## Controlling the mean nearest-neighbour distance of Al2CoRu (Heusler) through the strain along [111] under uniaxial stress

To determine the strain along [111] under uniaxial stress at which Al2CoRu (Heusler) attains a mean nearest-neighbour distance of 2.498 Å, within 0.003 Å, a series of PBE calculations was carried out in the unnamed code. Calculations are available only at -2.4, -1.6, -0.8 and 0 %, so the search is confined to these settings.

The first calculation, at 0 %, gives 2.542 Å.

It is known that stretching a crystal usually moves its atoms apart. As the result so far was too high, the search continued with −1.6 %, yielding 2.497 Å.

This is close enough to the target of 2.498 Å, and the search ended after two runs.

The runs suggest, on interpolation, that exactly 2.498 Å is reached at about −1.564 %.